The aim is the share of Zr replaced by Hf that brings the lattice parameter c of ZrN (NiAs type) to 5.487 Å, within 0.001 Å. Calculations with r2SCAN in VASP answer this. Computations were restricted to 0, 5.56, 12.5 and 25 %.

The first run, at 12.5 %, gives 5.480 Å. The result is below the target. To find the direction, a second run is made at 25 %, which gives 5.474 Å. Reversing direction, the run at 5.56 % gives 5.487 Å, as the last step had moved away from the target. This meets the target within tolerance, which ends the search.

The runs described above are summarized in the following table, in order of execution.

```
share replaced (%)  c (Å)
12.5                5.480
25                  5.474
5.56                5.487
```